Aim: among 13 crystals of space group P6/mmm, find one with a density of 6.93 g/cm³ (tolerance 0.40 g/cm³). Each candidate is calculated in turn with PBEsol, using VASP 6.6.1. The table gives the mean atomic mass of every candidate, already known before the search.

```
candidate  mean atomic mass (u)
ZnSb                       93.6
CaCu5                      59.6
Nb                         92.9
YAg2                      101.5
SrPd5                     103.3
InBi2                     177.6
LaAg3B2                    80.7
NaPt3B                    123.8
PtPb                      201.1
KBi4IO6                    91.5
Na2Tl                      83.5
YCo4B                      55.9
LiCdC12                    18.8
```

Within crystals of space group P6/mmm, earlier results suggest that a higher mean atomic mass mostly means a higher density. Candidates picked with that in mind.

Started with KBi4IO6. Its density comes out at 6.01 g/cm³.

Since the last result is too low, tried SrPd5 (a higher mean atomic mass, 103.3 u) and got 9.49 g/cm³.

From a linear estimate the target should lie at a mean atomic mass of about 94.6 u. The nearest candidate still untried is ZnSb, at 93.6 u, which gives 6.81 g/cm³.

Search finished with ZnSb, at 6.81 g/cm³, after three runs.